Goal: among 15 crystals of four elements, a crystal with a mean nearest-neighbour distance of 2.6573 Å (within 0.0200 Å). Each candidate was run singly with vdW-DF3-opt2 in Quantum ESPRESSO 7.5.

Known beforehand, the mean atomic mass of each candidate is listed below.

```
candidate	mean atomic mass (u)
TiGeN2O (Cc)	32.90
MgCu2SnS4 (I-4)	49.79
Zn2AlAgSe4 (I-42m)	72.69
CdAg2SiTe4 (I-42m)	108.33
SrGe2PbO6 (Fm-3m)	53.61
Co2CuPtO4 (P2/c)	55.06
AlAgHg2Se4 (I-42m)	106.49
CuGeAsTe (R3m)	84.67
TiTaNb2C4 (P3m1)	57.83
Al3Ga2InP6 (P3m1)	43.42
Al3Co4SiGe4 (I-42m)	52.94
AlGaBiP (P3m1)	84.16
Ba6AlGaO10 (I-42m)	60.04
Al2W2S5O3 (Imm2)	52.50
InGaZnO4 (R3m)	44.85
```

Among crystals of four elements, a higher mean atomic mass had mostly gone with a larger mean nearest-neighbour distance in earlier results. The search was steered by this.

A first calculation on AlGaBiP gave a mean nearest-neighbour distance of 2.4792 Å. Result too low. Moved to a higher mean atomic mass with AlAgHg2Se4 (106.49 u): 2.5077 Å. To bring the value up toward the target, a higher mean atomic mass was tried: CdAg2SiTe4, at 108.33 u, which gave 2.6444 Å. That matched the target of 2.6573 Å within the tolerance, and the search among crystals stopped here.